Tuning the share of Zr replaced by Hf to reach a chosen maximum zone-centre vibration frequency for Zr2TeSO2 (P2_1)

We wanted to find the share of Zr replaced by Hf at which the maximum zone-centre vibration frequency of Zr2TeSO2 (P2_1) came to 480.8 cm⁻¹, within 1.0 cm⁻¹, and answered this with MACE-MPA-0 calculations in MACE. Runs could be carried out only at 25, 50, 75 and 100 %, so the search was restricted to these settings.

A first run was made at 100 %. It gave 457.5 cm⁻¹. With the first run at the end of the available range and its result too low, every remaining candidate lay on one side. We took 75 % next and obtained 465.4 cm⁻¹.

From the last two runs, a linear estimate put the target at about 26 %. The nearest setting we could use was 25 %. It gave 480.3 cm⁻¹. The value was within the tolerance of the target, which ended the search.